**Matching a band gap within crystals that contain boron**

Target: a band gap of 1.317 eV ± 0.200 eV, among 14 crystals that contain boron. Each band gap is calculated individually with HSE06@PBE in GPAW 26.7.0. All calculations start from structures relaxed with PBE.

The mean atomic mass is available for each candidate beforehand:

```
candidate	mean atomic mass (u)
Al5Ga2BN8 (P3m1)	25
LiBS2 (R3m)	20
RbBe2BO3F2 (R32)	22
Hg4B3SbO10 (Cm)	62
SrCaLi8B4O12 (P2/m)	16
In3B5N8 (C2)	32
Al5BP6 (Cm)	28
KNa7B4O10 (P1)	18
YAl4BN6 (P3m1)	24
BaSrLi8B4O12 (Cmmm)	20
AlB4As5 (Imm2)	44
Al4GaBN6 (Cm)	23
NaMgBO3 (C2/c)	18
Al3GaB2As6 (Cm)	52
```

Earlier results for crystals that contain boron show that those with a higher mean atomic mass mostly have a smaller band gap. This guides the choice of the next candidate.

Starting with Al5Ga2BN8, we obtain a band gap of 4.295 eV.

That is too high, so a crystal with a higher mean atomic mass comes next: Al3GaB2As6, with a mean atomic mass of 52 u. It gives 1.367 eV.

The search therefore ends here, with this crystal as the one sought.